Finding a target mean nearest-neighbour distance among crystals of three elements

Using vdW-DF-cx in Quantum ESPRESSO 7.5, I compute the mean nearest-neighbour distance of one candidate after another among 13 crystals of three elements until one is at 2.1463 Å to within 0.0300 Å. For each candidate I already have the mean atomic mass:

| candidate | structure | mean atomic mass (u) |
|---|---|---|
| MgZnSe2 | R-3m | 62 |
| Hf2SiGe | Pmmm | 114 |
| Al4PN3 | Amm2 | 23 |
| InCd2Ag | F-43m | 112 |
| CuBSe2 | I-42d | 58 |
| WMoN2 | P3m1 | 77 |
| ZrTiN2 | P4/mmm | 42 |
| AlWN2 | P3m1 | 60 |
| WSeS | R3m | 98 |
| CaAu2Si2 | I4/mmm | 98 |
| GaInAs2 | P-4m2 | 84 |
| BaTiO3 | P4mm | 47 |
| ZrHgN2 | R-3m | 80 |

From what I have seen before for crystals of three elements, the mean atomic mass and the mean nearest-neighbour distance tend to rise together. I pick candidates on that basis.

The first candidate is BaTiO3, and its mean nearest-neighbour distance comes out as 2.0957 Å. That is too low, so next is a crystal with a higher mean atomic mass: CuBSe2, at 58 u. It gives 2.1542 Å. Close enough to 2.1463 Å. This is the one.